Which biaxial strain in the (0001) plane brings the minimum direct gap of ZnSnO3 (R3c) to 0.78 eV, within 0.01 eV? LDA calculations in the unnamed plane-wave code are made at several settings to find out. Geometries were taken from a prior relaxation with PBE. Runs are available only at 0, +1, +2 and +3 %.

The search starts at +2 %, which gives 0.86 eV.

The value is above the target. To find the direction, a second run is made at +1 %, giving 0.93 eV.

A straight line through the last two runs reaches the target at about +3.1 %. The nearest available setting, +3 %, gives 0.78 eV.

This lies within the tolerance of the target, so the search ends.